The question here is which of 11 crystals that contain platinum has a Fermi velocity of 3.3 ×10⁵ m/s, within 0.3 ×10⁵ m/s. We calculate the Fermi velocity one candidate at a time, with PBEsol in VASP.

Each candidate's volume per atom is known from previous calculations and is listed below.

```
candidate         volume per atom (Å³)
CdFePtPb (P4mm)                 17.827
MnPt (CsCl type)                14.564
NiCuAgPt (Pmmm)                 13.285
MnAlAgPt (F-43m)                14.785
ZnInCdPt (P4mm)                 17.644
MnNi2Pt (Pmmm)                  12.108
NiCuPt (P3m1)                   12.552
PtRu2 (Immm)                    13.868
LiGaAuPt (F-43m)                14.893
NaInPtPb (F-43m)                20.334
PtRuSiGe (P4mm)                 14.363
```

Previous results for crystals that contain platinum show Fermi velocity mostly increasing with volume per atom, so the candidates are chosen with that in mind.

The first candidate is MnPt, and its Fermi velocity comes out at 5.6 ×10⁵ m/s. The result is above the target. Next is MnNi2Pt, whose volume per atom is smaller at 12.108 Å³, and it comes out at 2.1 ×10⁵ m/s. Going by a straight line through the last two points, the target should sit at a volume per atom of about 12.950 Å³. The best match still available is NiCuAgPt, with 13.285 Å³. Its result is 4.3 ×10⁵ m/s. Drawing a straight line through the two latest results, we expect the target near a volume per atom of 12.750 Å³. The closest remaining candidate is NiCuPt (12.552 Å³), which gives 3.1 ×10⁵ m/s. The result lies within the tolerance, which makes this crystal the answer.